Matching a target defect formation energy among cadmium vacancies

Which of 11 cadmium vacancies has a defect formation energy of 3.92 eV, within 0.08 eV? The defect formation energy is calculated for one candidate at a time, with PBE in VASP.

For each candidate, the outward shift of the neighbours is already available from earlier calculations.

```
candidate    crystal structure                                                defect  mean outward shift of neighbours (Å)
Lu2CdS4                 spinel                          Cd vacancy, cell of 27 atoms                                   0.1
Zn2Cd3HgSe6               P3m1            Cd vacancy (site 3 of 3), cell of 35 atoms                                  -0.2
NaCd3                    Fm-3m           Cd vacancy (next to 8 Cd), cell of 31 atoms                                  -0.2
Cd5Te4S                    R3m            Cd vacancy (site 2 of 5), cell of 29 atoms                                   0.1
MgZnCdTe3                 P3m1                          Cd vacancy, cell of 23 atoms                                  -0.2
Cd5HgTe3S3                  Pm            Cd vacancy (site 2 of 5), cell of 23 atoms                                  -0.3
Zn3Cd2SeS4                 R3m            Cd vacancy (site 2 of 2), cell of 29 atoms                                  -0.2
Cd3Te2Se                  P3m1  Cd vacancy (next to 1 Se and 3 Te), cell of 23 atoms                                  -0.2
Cd8Te6SeS                 Pmm2  Cd vacancy (next to 1 Se and 3 Te), cell of 31 atoms                                  -0.2
Zn2Cd2TeS3                Pmm2   Cd vacancy (next to 2 S and 2 Te), cell of 31 atoms                                  -0.3
MgCd2O3                  P-3m1                          Cd vacancy, cell of 23 atoms                                   0.1
```

For cadmium vacancies, earlier results suggest that the outward shift of the neighbours and the defect formation energy tend to rise together. Candidates with a larger outward shift of the neighbours are therefore expected to have a higher defect formation energy.

For the Cd vacancy in Zn2Cd2TeS3, the first candidate, the calculated defect formation energy is 1.80 eV. To bring the value up, the search moves to a larger outward shift of the neighbours. With 0.1 Å, the Cd vacancy in Lu2CdS4 is chosen, and it gives 3.85 eV. This crystal is the one that was looked for, and the search ends here.